### Finding the biaxial strain in the (010) plane that gives Cd7Te2Se2S3 (Imm2) its wanted density

For Cd7Te2Se2S3 (Imm2), we search for the biaxial strain in the (010) plane that yields a density of 5.10 g/cm³ within 0.01 g/cm³, running SevenNet-l3i5 calculations in SevenNet 0.13.0. We restrict the runs to -1, -0.5, 0, +0.5 and +1 %, and no intermediate settings are computed.

A first run at +0.5 % returns 5.12 g/cm³.

The search now has a value that is too high. Because stretching a crystal usually lowers its density, it turns to +1 %, and this run produces 5.10 g/cm³. This is within the tolerance of the target value, so the search ends.